Target volume per atom of W4Te3S5 (Pm): search over pressure

Sought: the pressure that gives W4Te3S5 (Pm) a volume per atom of 19.74 Å³, within 0.07 Å³. All runs were made with SevenNet-0+D3(BJ) in SevenNet. No settings other than 0, 1, 2, 3 and 4 GPa were considered in the calculations.

First, a run at 4 GPa is performed, giving 18.75 Å³. The next run used 3 GPa, which gave 19.01 Å³. This setting was chosen on the side indicated by physics, since pressure lowers the volume per atom and the preceding value was too low. A straight line through the last two runs reaches the target at about 0.2 GPa. The nearest available setting is 0 GPa, which gives 20.21 Å³. The last two runs, joined by a straight line, place the target at about 1.2 GPa. At 1 GPa, the nearest setting available, 19.73 Å³ is obtained. The target 19.74 Å³ is thereby reached within the tolerance, and no further runs were made.